Here 10 crystals of space group P-6m2 that contain phosphorus are screened for a density of states near the Fermi level of 0.45 states/eV per atom, within 0.02 states/eV per atom. The density of states near the Fermi level of each candidate is computed separately with PBEsol in Quantum ESPRESSO. For each candidate, the volume per atom is available from earlier calculations. The table that follows gives these values.

```
candidate	volume per atom (Å³)
Sc2TlAs2P	26.6
V2PSe	13.9
TaNb2P3	15.5
ScAl2P3	16.7
Zn2PH	15.7
Co2PBr	13.7
Ni2PBr	14.7
Zn3TlAs2P	21.1
TiWPS	15.3
VCo2MoP4	12.5
```

For crystals of space group P-6m2 that contain phosphorus, earlier results link volume per atom and density of states near the Fermi level. Those with a larger volume per atom mostly have a lower density of states near the Fermi level. This relation guides the choice.

The first calculation is for TaNb2P3. It yields a density of states near the Fermi level of 0.20 states/eV per atom.

Since the result is too low, VCo2MoP4 is chosen next for its smaller volume per atom of 12.5 Å³. It yields 0.44 states/eV per atom.

This crystal is therefore the one that was sought.